**Target minimum direct gap among crystals of three elements**

Among 10 crystals of three elements, we search for one with a minimum direct gap of 0.286 eV, within 0.060 eV. Candidates are calculated one at a time with LDA (VWN) in FLEUR MaX-R8.1. The crystal structures were relaxed beforehand with r2SCAN+rVV10.

Known values of the mean atomic mass for the candidates:

```
candidate          mean atomic mass (u)
Ge4Se3S (Pm)                       69.9
GeBi2Se4 (R3m)                    115.2
Ge2Sb2Te5 (P-3m1)                 114.1
PbSb2Te4 (R-3m)                   137.3
Pb2SeS (P4/nmm)                   131.4
TiPt2S6 (P-31m)                    70.0
CdGeO2 (P4mm)                      54.3
CdGeO2 (P4/nmm)                    54.3
SnPbF4 (P4/nmm)                    67.0
SnSb2Te4 (R-3m)                   124.7
```

The choice is guided by earlier results for crystals of three elements: where the mean atomic mass is higher, the minimum direct gap is mostly smaller. The search begins with SnPbF4, at 3.365 eV. This is too high, so a crystal with a higher mean atomic mass is next: PbSb2Te4, at 137.3 u. It gives 0.253 eV. The result meets the target of 0.286 eV within tolerance, and the search ends with this crystal after two runs.